Searching carbon interstitials for a target defect formation energy

Which of 11 carbon interstitials has a defect formation energy of 4.46 eV, within 0.10 eV? We calculate the defect formation energy for one candidate at a time, with PET-OMAD-S in UPET.

Earlier calculations give the maximum shift of a host atom of each candidate. The table lists them.

```
candidate  crystal structure                            defect  max. shift of a host atom (Å)
HfTiCN                  R-3m  C interstitial, cell of 33 atoms                           0.67
ZrNbN2                  Pmma  C interstitial, cell of 33 atoms                           0.66
TaNbIn2N4              P-6m2  C interstitial, cell of 33 atoms                           0.76
Ba                       bcc  C interstitial, cell of 33 atoms                           0.57
Tl2Au                 I4/mcm  C interstitial, cell of 25 atoms                           0.51
YC6                 P6_3/mmc  C interstitial, cell of 43 atoms                           0.69
NbMo2CN2               P-6m2  C interstitial, cell of 25 atoms                           0.72
HfN                rock salt  C interstitial, cell of 33 atoms                           1.43
TaNbN                   P3m1  C interstitial, cell of 28 atoms                           0.17
Li3Ga2                  R-3m  C interstitial, cell of 36 atoms                           0.44
ZrHfCN                   R3m  C interstitial, cell of 29 atoms                           0.36
```

Earlier results for carbon interstitials show that those with a larger maximum shift of a host atom mostly have a higher defect formation energy. We use this to guide the choice.

The search begins with the C interstitial in Ba, at a defect formation energy of 1.85 eV. Below the target. Next comes the C interstitial in TaNbIn2N4, with a larger maximum shift of a host atom of 0.76 Å. It gives 4.07 eV. We need a higher value, so we move to a larger maximum shift of a host atom. The C interstitial in HfN has 1.43 Å and gives 4.50 eV. This crystal meets the target. No further calculation is needed.